Question: at which biaxial strain in the (0001) plane does the maximum zone-centre phonon frequency without LO shift of Al2SbAs (P3m1) reach 351.9 cm⁻¹, within 0.6 cm⁻¹? I answer it with PET-OMat-S calculations in UPET. Runs are possible at -3, -2, -1 and 0 % only, so I have to work with those points.

I start at 0 %, which gives 343.2 cm⁻¹. The first run already sat at an end of the available settings and gave a value that is too low. Only one direction is left to try. I took -2 %, which gives 351.6 cm⁻¹. Close enough to 351.9 cm⁻¹. I stop the search after two runs.